Which of 12 crystals that contain yttrium has a maximum zone-centre phonon frequency without LO shift of 274.5 cm⁻¹, to within 10.0 cm⁻¹, is determined by calculating one candidate after another with PET-MAD-S 1.6 in UPET 0.3.1. Earlier calculations provide the volume per atom of every candidate, as summarised in the table below.

```
candidate  structure  volume per atom (Å³)
YInN2           R-3m                  13.5
Y6ScInN8        P2/m                  14.0
Na2YAuF6       Fm-3m                  19.0
Y2ScAlN4        P2/m                  12.3
YScInN3         I4mm                  13.0
NaYCu5Ir5       Cmm2                  15.6
LaYPt4Si4       P4mm                  17.7
YGa2InN4        Pmmm                  11.7
YGaN2             Cm                  14.0
YNbCu2Si4       P4mm                  15.8
Y2GaInSe6      P-3m1                  28.9
YSc2Ga2N5       I4mm                  11.6
```

Earlier results for crystals that contain yttrium show that those with a larger volume per atom mostly have a lower maximum zone-centre phonon frequency without LO shift. This was used to guide the choice of candidates.

The search is started with Y2ScAlN4, which gives 652.6 cm⁻¹. As the value exceeds the target, a candidate with a larger volume per atom is chosen, namely Y2GaInSe6 (28.9 Å³), which yields 275.3 cm⁻¹. This is within the tolerance of the target, 274.5 cm⁻¹, and this crystal is therefore identified as the one sought. The search ended after two runs.